Matching a given formation energy among crystals of space group Imm2

The aim is to find which of 9 crystals of space group Imm2 has a formation energy of -1.27 eV/atom, within 0.07 eV/atom. The formation energy is calculated for one candidate at a time with PBE+D3(BJ) in SIESTA 5.4.2.

The candidates and their mean nearest-neighbour distances, taken from earlier calculations, are as follows.

```json
[
  {"candidate": "AlGa2In2Sb5", "mean nearest-neighbour distance (Å)": 2.705},
  {"candidate": "AlGa2P2N", "mean nearest-neighbour distance (Å)": 2.175},
  {"candidate": "Li2Bi2SO3", "mean nearest-neighbour distance (Å)": 2.276},
  {"candidate": "Mg2GeH2O5", "mean nearest-neighbour distance (Å)": 1.540},
  {"candidate": "Mg4H5F3", "mean nearest-neighbour distance (Å)": 1.946},
  {"candidate": "B3P2N", "mean nearest-neighbour distance (Å)": 1.719},
  {"candidate": "MgZnCd2Se4", "mean nearest-neighbour distance (Å)": 2.559},
  {"candidate": "Mg6SiGeSn", "mean nearest-neighbour distance (Å)": 2.760},
  {"candidate": "Mg2SiH2O5", "mean nearest-neighbour distance (Å)": 1.478}
]
```

Among crystals of space group Imm2, earlier calculations indicate that those with a larger mean nearest-neighbour distance generally also have a higher formation energy, and the selection was made on this basis.

For the first candidate, Mg4H5F3, the formation energy comes out as -1.57 eV/atom.

The result lies below the target, so Li2Bi2SO3, whose mean nearest-neighbour distance is larger at 2.276 Å, is calculated next. It yields -1.23 eV/atom.

As the result lies within the tolerance, the search ended with this crystal.